This search looked for a crystal among 11 crystals of space group P-6m2 with a maximum zone-centre phonon frequency without LO shift of 258 cm⁻¹, within 10 cm⁻¹. The maximum zone-centre phonon frequency without LO shift was computed one candidate at a time, with PET-OMat-S in UPET 0.3.1. The following table lists the candidates with their mean atomic mass, which did not need to be calculated.

| candidate | mean atomic mass (u) |
|---|---|
| Zn3Pt3Sn2 | 127.3 |
| Ag3BrCl2 | 79.1 |
| Cr5W2N7 | 51.8 |
| Fe7Sn4 | 78.7 |
| La4TiAs4C | 91.5 |
| Fe3Pd | 68.5 |
| CoNi2Cu | 60.0 |
| Sc2TlBi3 | 153.5 |
| ScInN2 | 46.9 |
| Cr3Fe3Ge2 | 58.6 |
| SrAlGe | 62.4 |

Among crystals of space group P-6m2, a higher mean atomic mass had mostly come with a lower maximum zone-centre phonon frequency without LO shift in earlier results, so this trend was followed when picking candidates.

1. I started with Fe3Pd, which gave 278 cm⁻¹.
2. Because the result was too high, the search turned to a higher mean atomic mass. Fe7Sn4, with a mean atomic mass of 78.7 u, gave 257 cm⁻¹.

This identified the crystal that had been sought, so no more candidates were checked.